The goal is a density of 4.60 g/cm³, within 0.40 g/cm³, among 13 crystals of three elements. The candidates are calculated one by one with PBE in VASP 6.6.1. Each candidate's mean atomic mass is known in advance, as shown in the following table.

| candidate | mean atomic mass (u) |
|---|---|
| YAl5N6 (R32) | 26 |
| AlAgRe2 (P4/mmm) | 127 |
| Hf5NbN6 (P-3m1) | 89 |
| MgIrP2 (R3m) | 70 |
| Ti3TaSi4 (Fmmm) | 55 |
| NaCrN2 (I-42d) | 26 |
| Si5Sn2C (R3m) | 49 |
| K4CdP2 (R-3m) | 47 |
| Li2MgHg (P4/mmm) | 60 |
| VPbO4 (I4_1/amd) | 54 |
| TiSn3S8 (R-3m) | 55 |
| GaFe2P (P2_1) | 53 |
| NbAlC2 (P3m1) | 36 |

To pick candidates, we rely on what earlier results for crystals of three elements show: those with a higher mean atomic mass mostly also have a higher density.

A first calculation for MgIrP2 gives a density of 5.51 g/cm³.

That is too high, so a crystal with a lower mean atomic mass is next: Li2MgHg, whose mean atomic mass is 60 u. It gives 5.24 g/cm³.

Drawing a straight line through the two latest results suggests a mean atomic mass of roughly 36 u. The closest remaining crystal is NbAlC2, at 36 u, which yields 4.76 g/cm³.

Since the result agrees with the target value, 4.60 g/cm³, within the tolerance, this is the crystal we wanted.